Reaching a wanted mean nearest-neighbour distance in TiSi (Cmmm): a scan of the thickness of a film with (100) faces

The aim is to find the thickness of a film with (100) faces at which the mean nearest-neighbour distance of TiSi (Cmmm) reaches 2.6262 Å, within 0.0010 Å. Calculations with PET-OMAD-S in UPET 0.3.1 are used to answer this. At settings other than 5.5, 7.3, 9.1 and 10.9 Å, no runs could be done.

The search begins at 10.9 Å, and the result there is 2.6174 Å. With the first run at the limit of the range and its value too low, only the settings on the far side were left to try. 7.3 Å came next and gave 2.6269 Å. The difference from the target is within the tolerance, and the search was complete after two runs.